Among 13 crystals that contain beryllium, which reaches a band gap of 0.9 eV to within 0.1 eV? SIESTA calculations with PBEsol, one candidate at a time, will tell. The candidates and their mean nearest-neighbour distances, as obtained in earlier calculations:

| candidate | structure | mean nearest-neighbour distance (Å) |
|---|---|---|
| BeNi | CsCl type | 2.2334 |
| BeGeAs2 | R3m | 2.2999 |
| BeGeP2 | R3m | 2.1985 |
| BeCdO2 | Pmn2_1 | 1.7946 |
| ZnBe4Cu | F-43m | 2.2499 |
| ZnBeHg2Te4 | Pmm2 | 2.6075 |
| NaBeAs | P6_3/mmc | 2.4959 |
| Be4CdSe4S | Imm2 | 2.2094 |
| Be3PbO4 | P-62c | 1.7155 |
| BeGeP2 | I-42d | 2.2007 |
| TiBe | CsCl type | 2.5074 |
| ZnBe2CdO4 | Pm | 1.7514 |
| BeGeBi2 | R3m | 2.5872 |

Guide for the choice: in earlier results for crystals that contain beryllium, the band gap was mostly smaller where the mean nearest-neighbour distance was larger.

First run: ZnBe2CdO4, giving 1.4 eV. Too high, so next comes a crystal with a larger mean nearest-neighbour distance: BeCdO2, at 1.7946 Å. It gives 0.9 eV. The target is met by BeCdO2, at 0.9 eV, found after two runs.